**Looking through sheets that contain copper for a crystal of the right energy above the bulk**

Among 9 sheets that contain copper, the goal is an energy above the bulk of 0.513 J/m², within 0.010 J/m². Candidates are calculated individually with PET-OMat-S+D3(BJ) using UPET 0.3.1. Earlier calculations give the layer spacing for every candidate, listed below.

| candidate | form | layer spacing (Å) |
|---|---|---|
| CuAgI2 | 2 layers | 6.1734 |
| CuCl | 3 layers | 5.6102 |
| InCuP2Se6 | 2 layers | 6.4220 |
| Cu2SO4 | 3 layers | 3.6409 |
| Al2Cu2Bi2S3Cl8 | 2 layers | 11.5798 |
| GaCuI4 | 3 layers | 6.5283 |
| CuTe2Cl | 3 layers | 5.3376 |
| Cu2WSe2S2 | 2 layers | 5.1590 |
| GaCuBr4 | 3 layers | 6.0911 |

Earlier results for sheets that contain copper suggest that a larger layer spacing usually goes with a lower energy above the bulk, and we use that to guide the choice.

First up is InCuP2Se6, and its energy above the bulk is 0.278 J/m². Since the result is too low, I moved to a crystal with a smaller layer spacing, namely Cu2WSe2S2 (5.1590 Å), which gives 0.464 J/m². This is too low. Going to a smaller layer spacing leads to Cu2SO4, at 3.6409 Å, which gives 0.607 J/m². So the search stops here without a hit. From what we have computed and the rule we followed, the layer spacing of the wanted crystal should lie between 3.6409 Å and 5.1590 Å. None of the remaining untried candidates lies there, and the nearest value we found was 0.464 J/m², for Cu2WSe2S2.